At which thickness of a film with (110) faces would the ionisation energy of InSb (zinc blende) come to 4.28 eV, within 0.01 eV? We answered this with RPBE runs in GPAW. The structures had been relaxed beforehand with LDA. The available runs covered 4.6, 6.8, 9.1 and 11.4 Å and no other settings.

At 9.1 Å, the first result was 4.31 eV. As the value was too high and the direction unclear, we made a second run at 11.4 Å. The result was 4.28 eV. This was within the tolerance, and the search ended after two runs.